At which pressure does ScInAsCl (R3m) have a lattice parameter c of 24.188 Å, to within 0.040 Å? We address this with rev-vdW-DF2 calculations in CP2K. Only the settings 0, 2, 4 and 8 GPa were available for the runs.

The first run, at 0 GPa, gives 24.689 Å. The value obtained so far is too high. Since pressure usually shortens the lattice parameters, the search moves to 2 GPa. This run gives 24.338 Å. The direction was right, but the step was too small. A run at 8 GPa goes further and yields 23.966 Å. The last two runs suggest, on a straight line, a setting of about 4.4 GPa. The closest available choice is 4 GPa, which gives 24.166 Å. The result is within the tolerance. No further runs are needed.